## Finding the pressure that gives Ba2LaRuO6 (R-3) a chosen lattice parameter a

For Ba2LaRuO6 (R-3), we look for the pressure at which the lattice parameter a equals 6.058 Å within 0.003 Å. Each run uses PBE in VASP. Our calculations admit no settings other than 0, 1.5, 3 and 4.5 GPa.

The first run, at 0 GPa, gives 6.119 Å.

The value so far is too high. Since pressure usually shortens the lattice parameters, the next run moves to 3 GPa, which gives 6.077 Å.

A straight line through the two latest runs meets the target near 4.4 GPa. The closest setting on offer is 4.5 GPa. It returns 6.057 Å.

Here the result reaches the target of 6.058 Å within the tolerance, and the search ends.

For reference, the next table gathers all of these runs in the sequence in which they were performed.

```
pressure (GPa)  a (Å)
0               6.119
3               6.077
4.5             6.057
```